At which biaxial strain in the (0001) plane does the in-plane stress of NbCo6W (P-6m2) reach −6.262 GPa, within 1.000 GPa? We answer this with MACE-MPA-0 calculations in MACE 0.3.16. The accessible settings are restricted to -2.4, -1.2, +1.2 and +2.4 %.

Starting at +1.2 % gives 5.461 GPa. The result so far is too high. Given that more stretching needs more tensile stress, −2.4 % is run next and yields −12.931 GPa. Linear estimation puts the target at about −1.1 %. The nearest setting available is −1.2 %, giving −6.107 GPa. This is within tolerance, and the search ends.